Calculations with VASP at the r2SCAN level are employed to determine the biaxial strain in the (001) plane at which the volume per atom of HfTi2GeO8 (P2) equals 11.70 Å³ within 0.02 Å³. Calculations are available only at -1.2, 0, +1.2 and +2.4 %, so the answer has to be drawn from these settings.

The search begins at +1.2 %, where the result is 11.93 Å³. The result so far was too high, and since stretching a crystal usually gives it more volume, the next run used 0 %, which gave 11.81 Å³. The last two results, joined by a straight line, point to a setting of about −1.1 %. The nearest one, −1.2 %, gives 11.71 Å³. The result is therefore close enough to the target, and the search concluded after three runs.